## Which of the crystals of space group R3m has the wanted minimum optical phonon frequency

Among 10 crystals of space group R3m, I look for one with a minimum optical phonon frequency of 88.9 cm⁻¹, within 4.0 cm⁻¹, calculating one candidate at a time with PBEsol in VASP. The table below lists the volume per atom of each candidate from earlier calculations.

| candidate | volume per atom (Å³) |
|---|---|
| AlGa3Sb3As | 27.30 |
| CuSiPS | 17.46 |
| Al2GaIn2P5 | 22.27 |
| ZnBeTeSe | 22.41 |
| Na2Li2SeS | 20.73 |
| Cd5TeS4 | 26.51 |
| ScGaN2 | 12.83 |
| HfGeO3 | 13.81 |
| Si3Sn | 23.32 |
| In5SbAsP3 | 27.70 |

Among crystals of space group R3m, a larger volume per atom mostly goes with a lower minimum optical phonon frequency, according to earlier results. That guides which candidate I try. My first calculation is for Al2GaIn2P5 and gives 43.3 cm⁻¹. Too low, so I move to a smaller volume per atom. HfGeO3 has 13.81 Å³ and comes out at 161.0 cm⁻¹. Going by a straight line through the last two results, the target lies near a volume per atom of 18.99 Å³. The closest remaining candidate is CuSiPS, at 17.46 Å³, which gives 86.6 cm⁻¹. This lies within the tolerance, so the search ends with this crystal after three runs.